Among 12 crystals that contain tungsten, I looked for a density of 11.646 g/cm³ to within 0.300 g/cm³, calculating one candidate at a time with LDA in GPAW 26.7.0.

The table gives the mean atomic mass of each candidate, which I knew beforehand:

```
candidate,structure,mean atomic mass (u)
NbW,CsCl type,138.4
HfV2W3,Cmmm,138.6
Al5W,R-3c,53.1
W2Si3Ge,Aem2,87.4
TiTaRuW,F-43m,128.4
NbW2CN2,P-6m2,83.4
WMo,Cmm2,139.9
TaWMoAs3,Amm2,114.3
WMoS4,Pmn2_1,68.0
WMoTeS3,P3m1,83.9
Ta2W2Mo2As5P,Cm,110.6
Ta3WC4,C2/m,96.8
```

In earlier results for crystals that contain tungsten, a higher mean atomic mass is mostly paired with a higher density. I used that pattern to decide which candidate to try.

I started with NbW, which gives 14.289 g/cm³.

Since the value is too high, I chose TaWMoAs3, with a mean atomic mass of 114.3 u, which is lower. The result is 11.883 g/cm³.

So this is the crystal the search was meant to find.